At which thickness of a film with (001) faces does the electron affinity of BaCO3 (Pnma) reach 0.752 eV, within 0.006 eV? We answer this with LDA calculations in VASP. Only the settings 4.4, 8.9, 13.3 and 17.8 Å are available for runs.

The search begins at 4.4 Å, which gives 1.140 eV. The first result, taken at an end of the range, was too high. That leaves settings on one side only, so we go on with 13.3 Å, which yields 0.736 eV. Between 4.4 Å and 13.3 Å the result crosses the target. At 8.9 Å, inside that range, it is 0.751 eV. This meets the target within the tolerance, and the search ends.